At which strain along [010] under uniaxial stress does the Fermi velocity of VNi2 (Immm) come to 3.460 ×10⁵ m/s? The tolerance is 0.010 ×10⁵ m/s. Runs are done with PBEsol in VASP. The available settings are -3, -2, -1 and 0 %. No others can be run.

Starting point: 0 %. Result: 3.522 ×10⁵ m/s.

Run one was at an extreme setting. The value was above the target. Only one direction is left to search. -1 % was tried next. Result: 3.462 ×10⁵ m/s. This is within the tolerance. The search ends here.